# Choice of thickness of a film with (010) faces for a target band gap in NaAgH2F4 (C2/m)

The thickness of a film with (010) faces at which the band gap of NaAgH2F4 (C2/m) equals 2.643 eV, to within 0.030 eV, is found by calculations in GPAW 26.7.0 with PBEsol. The set of settings for which results can be obtained is limited to 3.5, 5.3, 7 and 8.8 Å.

The first run, at 5.3 Å, gives 2.852 eV. The value lies above the target. With only one run, the direction is unknown, so 8.8 Å is tried next. It yields 2.661 eV. This meets the target 2.643 eV within the tolerance. The search ends, having taken two runs.